# ZnO (rock salt): density as a function of share of Zn replaced by Mg

Which share of Zn replaced by Mg gives ZnO (rock salt) a density of 6.162 g/cm³? The tolerance is 0.200 g/cm³. Runs with PBE in VASP settle this. Only the settings 0, 25, 50, 75 and 100 % are available for runs.

The first run, at 50 %, gives 5.096 g/cm³.
The target is higher. With one run only, the way to go is unclear. The next run is at 25 %. It gives 5.866 g/cm³.
More of the same change is needed. At 0 % the value is 6.619 g/cm³.
No available setting meets the target of 6.162 g/cm³. The two neighbouring settings 0 % and 25 % bracket it. Both results fall outside the tolerance. The nearest is 25 %, which gives 5.866 g/cm³. Linear interpolation puts the target near 15 %.